Sought here is the strain along [001] under uniaxial stress at which Al4SbAs2P (Pm) attains a volume per atom of 23.878 Å³, within 0.010 Å³, as calculated with PBEsol in GPAW 26.7.0. Only the following settings are available for the runs: 0, +0.8, +1.6 and +2.4 %.

At 0 %, the first run gives 23.704 Å³. Because stretching a crystal usually gives it more volume, a value that is too low calls for a move toward +0.8 %. The run there gives 23.794 Å³.

Drawing a straight line through the last two results puts the target near +1.55 %, so the next run is at +1.6 %. It gives 23.879 Å³. The target of 23.878 Å³ is met within the tolerance, and no further runs are needed.